### Matching a wanted formation energy among crystals that contain niobium

Our goal is a crystal with a formation energy of -2.2607 eV/atom, within 0.0900 eV/atom, among 10 crystals that contain niobium. With LDA in Quantum ESPRESSO 7.5, we calculate one candidate at a time until we find one.

From earlier calculations we know the mean nearest-neighbour distance of each candidate, and these values are collected in the table that follows.

| candidate | mean nearest-neighbour distance (Å) |
|---|---|
| TaNbW2Mo2 (Aem2) | 2.695 |
| NbIrRu2 (P4/mmm) | 2.713 |
| Na2NbSbO6 (Fm-3m) | 2.112 |
| Hf4NbN5 (I4/mmm) | 2.202 |
| NbCu2Ir (P4/mmm) | 2.608 |
| NbMo (CsCl type) | 2.748 |
| TiNbSe (P4/nmm) | 2.615 |
| Ti5NbN6 (P-3m1) | 2.093 |
| NbBO4 (I4_1/amd) | 1.550 |
| TaNbSi2 (Pmmm) | 2.564 |

For crystals that contain niobium, earlier results suggest that a larger mean nearest-neighbour distance mostly goes with a higher formation energy. This trend helps us decide which candidate to try next.

We begin the search with Hf4NbN5, obtaining a formation energy of -2.0446 eV/atom. The result lies above the target. Following the rule of thumb, we pick a crystal whose mean nearest-neighbour distance is smaller, namely Na2NbSbO6 (2.112 Å), and obtain -2.3110 eV/atom. This matches the target of -2.2607 eV/atom, so the search stops after two runs.